W2Si3Ge (Amm2): vary biaxial strain in the (100) plane until the density is 10.28 g/cm³ (tolerance 0.05 g/cm³). Calculated with PET-OMAD-S using UPET. Runs are available only at -3, -1.5, 0, +1.5 and +3 %.

Initial setting 0 %, result 10.55 g/cm³.

Because stretching a crystal usually lowers its density, a value that is too high calls for a step toward +3 %. Run at +3 %: 10.06 g/cm³.

Estimate by straight line: +1.7 %. Next run at +1.5 %: 10.30 g/cm³.

Result 10.30 g/cm³ at +1.5 %, within tolerance. Search ends.